**Si8GeC7 (Pm): the biaxial strain in the (100) plane required for a prescribed volume per atom**

We sought the biaxial strain in the (100) plane at which the volume per atom of Si8GeC7 (Pm) reaches 11.707 Å³, within 0.030 Å³, using PET-OMat-S calculations in UPET 0.3.1. Runs can be carried out only at -1, 0, +1 and +2 %, with no intermediate settings.

We began at +2 %, which yields 11.900 Å³. With the current value too high, the choice of the next setting follows from the fact that stretching a crystal usually gives it more volume. Accordingly, 0 % is calculated next and yields 11.545 Å³. According to a linear estimate from the last two runs, the target is reached at about +0.9 %. At +1 %, the closest available setting, we find 11.721 Å³. With this result inside the tolerance, the search stops, having taken three runs in total.

A full record of these runs, arranged in the order in which they were performed, is given in the table that follows.

\begin{tabular}{lr}
\hline
strain (\%) & volume per atom (Å³) \\
\hline
2 & 11.900 \\
0 & 11.545 \\
1 & 11.721 \\
\hline
\end{tabular}